## Matching a required formation energy within a set of crystals of four elements

Calculations with PBEsol in GPAW 26.7.0 are used to find which of 13 crystals of four elements has a formation energy of -0.793 eV/atom, within 0.070 eV/atom. They are made for one candidate at a time. Before any calculation, we have the mean atomic mass of each candidate, as listed below.

```
candidate,structure,mean atomic mass (u)
Sr2TiVTe6,P-3m1,104.0
MgZnPI,Pc,61.9
AgAuPd2Sn2,P3m1,125.9
Cd2GeSnP4,Aem2,67.5
Lu2TiAlO6,I4/m,52.1
In2CdSiO6,P-6m2,46.6
CaMnCoP2,I-4m2,43.2
IrRuMo2Si8,Cmmm,59.2
CdAg2SnS4,Pmn2_1,71.9
LiGa3Hg3Bi,P4mm,128.4
Zr2HfTiS8,C222,55.4
NaTlNiF4,I4mm,51.7
ScPb2SbO6,P4/mmm,67.7
```

Within crystals of four elements, earlier results show a higher mean atomic mass mostly paired with a higher formation energy, and this is what guides the choice here. Starting with AgAuPd2Sn2, we find a formation energy of -0.273 eV/atom. The result lies above the target. We therefore turn to a crystal with a lower mean atomic mass, namely Sr2TiVTe6 (104.0 u), and obtain -0.813 eV/atom. This crystal is therefore the one we were looking for.